Calculations with HSE06+D3(BJ) in the unnamed code are used to find the strain along [0001] under uniaxial stress at which Zn2SiGeSe6 (R3) attains a density of 5.63 g/cm³, to within 0.01 g/cm³. Runs can be carried out at -1.5, -0.75, 0, +0.75 and +1.5 %, and at no other setting.

A first calculation at −1.5 % yields 5.74 g/cm³. It is known that stretching a crystal usually lowers its density. As the result so far is too high, the search moves to −0.75 %, where the value is 5.70 g/cm³. A straight line through the last two runs reaches the target at about +0.56 %. The nearest available setting is +0.75 %, which gives 5.63 g/cm³. With the result inside the tolerance, the search is complete after three runs.